Which biaxial strain in the (010) plane brings the density of Ni3Sn4 (C2/m) to 8.73 g/cm³, within 0.01 g/cm³? The answer is sought with PBEsol in GPAW. Calculations are available only at the following settings: -0.8, 0, +0.8 and +1.6 %.

A first calculation at 0 % yields 8.87 g/cm³.

So far the result is too high. It is known that stretching a crystal usually lowers its density. The search therefore continues with +1.6 % and obtains 8.73 g/cm³.

That falls within the tolerance, which ends the search. It took two runs in total.